At which biaxial strain in the (001) plane does the mean nearest-neighbour distance of Al3InAs2P2 (Pm) reach 2.455 Å, within 0.001 Å? Calculations with PBE in VASP 6.6.1 are used to find out. The accessible settings are limited to 0, +0.8, +1.6 and +2.4 %.

At 0 %, the starting point, the result is 2.447 Å. The current result is too low, and stretching a crystal usually moves its atoms apart. This points to +0.8 % as the next setting. The run there gives 2.455 Å. This meets the tolerance. The search is complete.